A maximum zone-centre phonon frequency without LO shift of 167.0 cm⁻¹, within 20.0 cm⁻¹, is sought among 13 crystals of space group Fm-3m. For this purpose, the candidates are calculated individually with UPET 0.3.1 at the PET-OMat-S level.

For each candidate, the volume per atom has been obtained in earlier calculations. These values are collected in the table below.

| candidate | volume per atom (Å³) |
|---|---|
| Y2TiAlO6 | 11.01 |
| CaMnF6 | 17.27 |
| Ba2MgTeO6 | 13.99 |
| Sr2MnBiO6 | 13.82 |
| Ca3Cd | 33.21 |
| Li3In | 18.25 |
| Ca6SnBiN2 | 23.64 |
| WPb3S6 | 26.18 |
| Ba2HfTiO6 | 13.94 |
| Na3As | 23.18 |
| K2NaWF6 | 16.64 |
| AlPd7 | 15.07 |
| HfTaF6 | 18.55 |

For crystals of space group Fm-3m, a larger volume per atom has been found in earlier results to go mostly with a lower maximum zone-centre phonon frequency without LO shift, and the selection was guided accordingly.

The search is started with AlPd7, which gives 231.3 cm⁻¹.

This result is too high, so a crystal with a larger volume per atom is taken next: K2NaWF6, with a volume per atom of 16.64 Å³. It gives 528.6 cm⁻¹.

The result for K2NaWF6 moved away from the target, contrary to the rule of thumb, so the volume per atom alone does not determine the outcome. The search is continued. With the result above the target, Ca6SnBiN2 is selected next for its larger volume per atom of 23.64 Å³. This yields 372.9 cm⁻¹.

Assuming a linear relation between the last two points, the target corresponds to a volume per atom of roughly 32.90 Å³. Among the candidates left, Ca3Cd is closest at 33.21 Å³, and it yields 174.4 cm⁻¹.

This crystal is thus the one sought, and no further candidates were calculated. In total, four runs were made.